# Which of the crystals that contain iodine meets a set formation energy

Which of 9 crystals that contain iodine has a formation energy of −0.245 eV/atom, within 0.060 eV/atom? We calculate the formation energy one candidate at a time with PBEsol in GPAW 26.7.0.

Known values of the volume per atom, taken from earlier calculations, are given for all candidates in the table.

| candidate | volume per atom (Å³) |
|---|---|
| NaBiPI (R3m) | 28.692 |
| Cs2Au2I5Cl (I4mm) | 38.244 |
| Cs2SnPbI6 (P4/m) | 46.296 |
| Cs3I2Br (P4/mmm) | 43.344 |
| Cd2PI (R3m) | 30.739 |
| Rb3I2Br (P4/mmm) | 38.862 |
| NaAsPI (P4mm) | 28.978 |
| K2Ge2I3Br3 (Cm) | 37.492 |
| AgBiPI (R3m) | 25.776 |

Guiding the search is a trend seen earlier in crystals that contain iodine, whose members with a larger volume per atom mostly show a lower formation energy.

The first candidate is K2Ge2I3Br3, with a formation energy of −1.061 eV/atom. Below target, so we choose a smaller volume per atom. NaAsPI (28.978 Å³) gives −0.217 eV/atom. With this result, the crystal that was looked for is found after two runs.